The volume per atom of NiPd2PtSi4 (Pm) depends on the biaxial strain in the (010) plane, and PBEsol runs in VASP are used to find where it reaches 13.904 Å³, within 0.020 Å³. The set of permitted settings is limited to -2, -1, 0, +1 and +2 %.

At 0 %, the first run yields 13.988 Å³. It is known that stretching a crystal usually gives it more volume. As the value so far is too high, -1 % is the appropriate next setting. It yields 13.893 Å³. The target of 13.904 Å³ is met within the tolerance after two runs. An interpolation between the runs puts the exact target of 13.904 Å³ near -0.88 %.